# Finding a crystal with the wanted density among crystals that contain sulfur

We search 13 crystals that contain sulfur for one with a density of 2.951 g/cm³, within 0.100 g/cm³, and calculate each candidate in turn with MACE-MPA-0 in MACE 0.3.16. The following table gives the mean atomic mass, known in advance, for each candidate.

```
candidate,mean atomic mass (u)
GaTlCu2S4 (I-42m),66
Zn2CdHgS4 (P-42m),72
Hf2TiNbS8 (Cmm2),63
Na3AsS4 (P-42_1c),34
KTiS2 (R-3m),38
InAgSO (R3m),68
CdZnS2 (I-42d),60
MgCu2SnS4 (P-3m1),50
SrAl2B2S7 (R32),32
ZnCu2SiS4 (I-4),44
ZrHf2SiS8 (Cm),61
LiSbS2 (I4_1/amd),48
Be4CdSe2S3 (R3m),40
```

Earlier results for crystals that contain sulfur show that those with a higher mean atomic mass mostly have a higher density. We use this to guide the choice. For Zn2CdHgS4, the first candidate, we get 5.114 g/cm³. This is too high, so we move to a crystal with a lower mean atomic mass: LiSbS2, with 48 u. It gives 3.916 g/cm³. Too high, so we pick KTiS2, with a lower mean atomic mass of 38 u, and get 2.992 g/cm³. This crystal meets the target of 2.951 g/cm³, so the search ends after three runs.